Worked example: which of the single layers has the wanted in-plane Young's modulus

We are given 10 single layers. We look for one whose in-plane Young's modulus equals 38.4 N/m to within 3.0 N/m. Each candidate is calculated separately with PBE in GPAW 26.7.0. We already know the mean nearest-neighbour distance for every candidate from earlier calculations. They are collected in the following table.

```
candidate	mean nearest-neighbour distance (Å)
WSe2	2.548
SnO2	2.115
Ga6Te2SeS3	2.478
ZnCdF4	2.110
Pb2SeS	2.756
SiGe3C4	1.832
GeTe	2.732
SnTe	2.915
GeSb2Se4	2.788
GaInSe3	2.527
```

Earlier results give us a guide for single layers. In them, the mean nearest-neighbour distance and the in-plane Young's modulus mostly move in opposite directions. So a larger mean nearest-neighbour distance points to a lower in-plane Young's modulus.

The search begins with Pb2SeS, which gives 33.1 N/m. The result falls short of the target. The next candidate should have a smaller mean nearest-neighbour distance. We take WSe2, whose mean nearest-neighbour distance is 2.548 Å, and obtain 116.0 N/m. A linear estimate from the last two results suggests a mean nearest-neighbour distance of about 2.743 Å. Among those left, GeTe is nearest, at 2.732 Å. Its result is 37.5 N/m. This is within the tolerance. So this crystal is the one we were looking for.